## Dependence of the mean nearest-neighbour distance of InAs (zinc blende) on share of In replaced by Al

For InAs (zinc blende), the share of In replaced by Al is sought at which the mean nearest-neighbour distance equals 2.46 Å within 0.01 Å. All runs use r2SCAN in VASP. Runs exist for 0, 25, 50, 75 and 100 % only.

Starting at 75 % yields 2.49 Å.

This is too high. A single run does not show which way to go, so a second run is made at 50 %. It gives 2.51 Å.

Going the other way, to 100 %, gives 2.46 Å.

The run at 100 % gives 2.46 Å, which meets the target. In total three runs were needed.